I looked for the biaxial strain in the (110) plane that brings the strain normal to the plane of NaW7 (P-4m2) to 2.655 %, within 0.300 %, using PET-OMAD-S in UPET. Keep in mind that runs are only possible at -3, -1.5, +1.5 and +3 %, so the answer has to be one of those settings.

The first setting tried is −1.5 %, which gives 1.647 %. The value so far is too low. Since a crystal that is stretched in a plane usually gets thinner across it, the next setting to try is −3 %, which gave 3.306 %. So the search ends without a match. The results for −3 % and −1.5 % bracket 2.655 %, but both are outside the tolerance. The nearest is −3 % at 3.306 %, and a linear interpolation suggests the target would be reached at about −2.4 %.